The mean nearest-neighbour distance of AlGaAsP (R3m) and the share of Ga replaced by In needed to reach a given value

Our aim is to find the share of Ga replaced by In at which AlGaAsP (R3m) has a mean nearest-neighbour distance of 2.4004 Å, within 0.0020 Å. To this end we carry out a series of PBEsol calculations in ABINIT 10.8.3. We should keep in mind that runs are possible only at 0, 33.3, 66.7 and 100 %.

The search opens with a run at 66.7 %, which gives 2.4156 Å. Since the result is too high and one point does not reveal the direction, we try 33.3 % next and obtain 2.4009 Å. That falls within the tolerance, so no further runs are needed, and the search is complete after two runs.